At which pressure does the linear thermal expansion coefficient at 300 K of SrCl2 (fluorite) reach 20.0 ×10⁻⁶/K, within 0.2 ×10⁻⁶/K? Calculations with PBEsol in VASP can answer this. Runs were possible at a fixed set of settings only. These were 0, 0.5, 1 and 1.5 GPa.

The search begins at 0 GPa, with a result of 22.9 ×10⁻⁶/K. With 0.5 GPa, the value is 21.2 ×10⁻⁶/K. This setting comes next because the first run, at one end of the range, gave a value that was too high. Only one side was left to try. A linear estimate from the last two results points to about 0.85 GPa. We run the closest setting, 1 GPa, and get 19.9 ×10⁻⁶/K. The target is reached, and the search ends after three runs.

All of these runs are collected in the table below. They appear in the order they were made.

| pressure (GPa) | linear thermal expansion at 300 K (×10⁻⁶/K) |
|---|---|
| 0 | 22.9 |
| 0.5 | 21.2 |
| 1 | 19.9 |